Calculations with UPET 0.3.1 at the PET-MAD-S 1.6 level are used to find the biaxial strain in the (010) plane at which Cd4SiGeO8 (P2/m) has a density of 7.23 g/cm³ ± 0.01 g/cm³. The data set contains runs at 0, +0.8, +1.6 and +2.4 % and at no other settings.

The first run, at +2.4 %, gives 7.00 g/cm³. Value so far: too low. Physically, stretching a crystal usually lowers its density. The search therefore moves to +1.6 %, with the result 7.08 g/cm³. Fitting a straight line to the last two results puts the target near +0.10 %. The run at 0 %, the closest available setting, gives 7.23 g/cm³. This value meets the target within the tolerance, and the search is finished after three runs.